### Screening of crystals of space group P6_3mc that contain tellurium by band gap

Task: among 9 crystals of space group P6_3mc that contain tellurium, find one with a band gap of 1.51 eV ± 0.07 eV. Candidates are calculated one by one with PBE in VASP.

From earlier calculations, the volume per atom is available for every candidate. These values are tabulated below.

\begin{tabular}{lr}
\hline
candidate & volume per atom (Å³) \\
\hline
Mg2ZnTe3 & 32.84 \\
Te & 48.08 \\
Cd3Te2Se & 34.10 \\
HgTe & 36.80 \\
Be3Te2Se & 21.11 \\
ZnBe2Te3 & 24.91 \\
CdHg2Te3 & 36.66 \\
MgZn2Te3 & 31.18 \\
Zn2CdTe3 & 31.76 \\
\hline
\end{tabular}

The selection was guided by earlier results for crystals of space group P6_3mc that contain tellurium, according to which those with a larger volume per atom mostly have a smaller band gap.

The search begins with Be3Te2Se, which gives 2.08 eV. This is too high, so a crystal with a larger volume per atom is taken next: ZnBe2Te3, with 24.91 Å³. It gives 1.66 eV. To bring the value down, MgZn2Te3 is calculated (volume per atom 31.18 Å³, larger): 1.24 eV. Search closed without a match. From the results so far and the rule used to guide the search, the wanted crystal is expected to have a volume per atom between 24.91 Å³ and 31.18 Å³, but none of the untried candidates falls in that range. The closest result was obtained for ZnBe2Te3, at 1.66 eV. Runs made: three runs.